## Locating the pressure at which ZrCl4 (P2/c) attains a target minimum direct gap

This study identifies, by calculation, the pressure required for the minimum direct gap of ZrCl4 (P2/c) to equal 5.582 eV within 0.050 eV. All runs use G0W0@PBE as implemented in VASP. Structural relaxation was carried out beforehand at the r2SCAN+D3(BJ) level. Runs are available exclusively at 0, 1.5, 3 and 6 GPa, and no intermediate settings were examined.

A first run is performed at 3 GPa and gives 5.373 eV. The value so far is below the target. To establish the direction of change, a second run is made at 6 GPa, returning 5.025 eV. From a linear estimate through the last two points, the target should lie at roughly 1.2 GPa. At 1.5 GPa, the closest available setting, we obtain 5.606 eV. This value meets the target within the tolerance, and no further calculations are required.